The question addressed here is which of 8 crystals of four elements has a minimum direct gap of 0.901 eV, within 0.080 eV. The minimum direct gap is calculated with HSEsol in VASP, one candidate at a time. The crystal structures used here had previously been relaxed with HSE06.

For all candidates, the mean atomic mass is available beforehand. The values are as follows.

```
candidate,mean atomic mass (u)
GaInCu2S4 (I-42m),54.98
Al2CuAgTe4 (I-42m),91.97
Sr2TaAlO6 (Fm-3m),47.92
Mg2Zn2HgSe5 (I-4m2),77.48
Mg2ZnCdO4 (P3m1),36.30
SrSc2HfO6 (P4/mmm),45.20
AgAsSeS (R3m),73.46
MgSnPbSe3 (P3m1),97.85
```

Among crystals of four elements, a higher mean atomic mass has mostly gone with a smaller minimum direct gap in earlier results, and the search makes use of this.

For SrSc2HfO6, the first candidate, the calculated minimum direct gap is 2.987 eV.

The result lies above the target. Moving to a higher mean atomic mass, the next candidate is Al2CuAgTe4, at 91.97 u, and it gives 1.399 eV.

A straight line through the last two results puts the target at a mean atomic mass of about 106.64 u. MgSnPbSe3 comes nearest among those left, at 97.85 u. It gives 0.584 eV.

After three runs, no crystal satisfying the criterion has been found. The results obtained and the rule that directed the search indicate a mean atomic mass in the range from 91.97 u to 97.85 u for the wanted crystal. No candidate that has not yet been tried lies in this range. The nearest value recorded is 0.584 eV, for MgSnPbSe3.